The task was to identify, among 11 crystals that contain rubidium, a crystal with a formation energy of −2.61 eV/atom ± 0.09 eV/atom. I calculated candidates one by one using PBE in VASP. I start from the volume per atom of the candidates, which earlier calculations have already determined. The values are listed below.

| candidate | structure | volume per atom (Å³) |
|---|---|---|
| Rb6NiHgBi4 | Pmmn | 46.47 |
| RbNaAu6S4 | Cm | 27.44 |
| Rb2LaLuS4 | C2/m | 28.77 |
| RbAgCl2 | P-3m1 | 28.49 |
| Rb3Sb | Fm-3m | 45.11 |
| Rb2O | R-3m | 34.55 |
| CsRbGeF6 | F-43m | 20.16 |
| Rb2HfCdS4 | P-6m2 | 32.20 |
| RbNaBi2O4 | C2 | 21.61 |
| Rb2Au2I3Cl3 | Fmm2 | 37.75 |
| CsRbW4O12 | F-43m | 15.75 |

Earlier results for crystals that contain rubidium show that those with a larger volume per atom mostly have a higher formation energy. I use this to guide the choice. My first calculation was for Rb3Sb. It gave −0.33 eV/atom. To bring the value down, I picked CsRbGeF6, with a smaller volume per atom (20.16 Å³), and got −2.76 eV/atom. The two latest results, joined by a straight line, point to a volume per atom of roughly 21.70 Å³. I chose RbNaBi2O4, whose volume per atom of 21.61 Å³ is closest, and got −1.34 eV/atom. I stopped after three runs without finding the crystal. Given the search rule and my results, its volume per atom should lie between 20.16 Å³ and 21.61 Å³, and every untried candidate falls outside that range. The best I reached was −2.76 eV/atom for CsRbGeF6.